Which share of F replaced by H gives CaF2 (fluorite) a refractive index at 589 nm of 1.542, within 0.010? We answer this with r2SCAN (shifted to the r2SCAN0 gap) calculations in VASP. We treat the settings as a discrete list: 0, 37.5, 50, 87.5 and 100 %. A run at any value outside this list is not possible.

The first run, at 0 %, gives 1.418. Our first choice is the setting at one end of the range, and the result is too low. Only one side is left to search. We continue with 37.5 %, which gives 1.537. We are now within the tolerance, so no further run is needed. The search takes two runs in total.